A maximum zone-centre phonon frequency without LO shift of 274.37 cm⁻¹, to within 20.00 cm⁻¹, is sought among 11 crystals of space group P-42m. Each candidate in turn is calculated with PBEsol in Quantum ESPRESSO.

For each candidate, the volume per atom is already known from previous calculations and is tabulated below.

| candidate | volume per atom (Å³) |
|---|---|
| Ga4SbAs2P | 23.4 |
| LiTaCu2Se4 | 23.9 |
| Al4SbAs2P | 23.7 |
| Hg4Te2SeS | 30.8 |
| LiTaCu2S4 | 22.0 |
| ScAlGa2N4 | 11.8 |
| Zr3HfO8 | 11.0 |
| Mg4Te2SeS | 28.5 |
| AlGaIn2Sb4 | 31.6 |
| YGa2InN4 | 13.8 |
| YAlGa2N4 | 12.6 |

For crystals of space group P-42m, previous results indicate that the volume per atom and the maximum zone-centre phonon frequency without LO shift tend to move in opposite directions, a larger volume per atom mostly accompanying a lower maximum zone-centre phonon frequency without LO shift. The next candidate is chosen with this in mind.

The search starts with LiTaCu2Se4, which gives 403.72 cm⁻¹. Since the result exceeds the target, Mg4Te2SeS is chosen next for its larger volume per atom of 28.5 Å³. Its value is 306.78 cm⁻¹. Joining the last two results by a straight line gives a volume per atom of about 30.0 Å³ for the target. Hg4Te2SeS, with 30.8 Å³, is the closest of those remaining and gives 224.83 cm⁻¹. The search ends here without a result. By the rule applied and the data gathered, the volume per atom of the wanted crystal ought to lie between 28.5 Å³ and 30.8 Å³. No remaining candidate has a value in this window. The closest approach was 306.78 cm⁻¹, for Mg4Te2SeS.